**Which pressure yields the wanted minimum direct gap for GeO2 (rutile)**

Task: find the pressure at which the minimum direct gap of GeO2 (rutile) reaches 2.048 eV, within 0.020 eV. Calculations with PBEsol in Quantum ESPRESSO answer this. At 0, 2.5, 5, 7.5 and 10 GPa a run is possible, and at no other setting.

The first run, at 2.5 GPa, gives 1.685 eV. Below target. A second run at 0 GPa is needed to see the direction, and it gives 1.558 eV. The last two results, joined by a straight line, point to about 9.6 GPa. At 10 GPa, the closest setting, the value is 2.056 eV. That is within the tolerance of the target, so the search ends.

All runs described above are listed below in the order they were made.

| pressure (GPa) | minimum direct gap (eV) |
|---|---|
| 2.5 | 1.685 |
| 0 | 1.558 |
| 10 | 2.056 |